Goal: find the thickness of a film with (11-20) faces that brings the minimum direct gap of Cs2O (R-3m) to 1.973 eV, give or take 0.008 eV. Method: HSE06@PBE, code: GPAW 26.7.0. The atomic positions and cell shapes used here were obtained earlier with r2SCAN. The setup allows runs at 4.1, 6.2, 8.3 and 10.3 Å and at nothing in between.

At 8.3 Å the result is 2.106 eV. That is too high, and a single run does not tell us which way to go, so we make a second run at 6.2 Å. It gives 2.071 eV.

The value moved toward the target but did not reach it, so we push on to 4.1 Å. The result is 1.976 eV. The result lies within the tolerance, and we stop the search at this point.

For reference, here are all the runs from this entry, in the order they were done.

```
thickness (Å)  minimum direct gap (eV)
8.3                              2.106
6.2                              2.071
4.1                              1.976
```